The share of O replaced by F at which the distance to the site's neighbours of HfO2 (rutile) comes to 2.11 Å, within 0.01 Å, is sought. Calculations were performed with PBE in GPAW. No settings other than 0, 6.25, 12.5 and 25 % were considered in the calculations.

A first run is made at 12.5 %. It gives 2.30 Å. This is too high, and the direction cannot be told from one run, so a second run is made at 6.25 %, giving 2.28 Å.

The direction of the last step was correct, but the step was too small. A run at 0 %, further in the same direction, gives 2.11 Å. The target 2.11 Å is thereby reached within the tolerance, and no further runs were made.